Suppose we need the minimum direct gap of Si3GeO8 (R-3) to be 3.684 eV, within 0.080 eV. Calculations with HSE06@PBE in GPAW 26.7.0 tell us which biaxial strain in the (0001) plane achieves this. All structures were first relaxed with PBEsol and then used as they were. Calculations are available only at the following settings: -1.5, 0, +1.5 and +3 %.

The first run, at 0 %, gives 4.700 eV.

Since the result is too high and one point says nothing about the trend, we add a run at −1.5 %. It gives 5.252 eV.

From a linear estimate based on the last two runs, the target should be reached near +2.8 %. The closest setting we can use is +3 %, and it yields 3.648 eV.

This is close enough to 3.684 eV to end the search, which took three runs in total.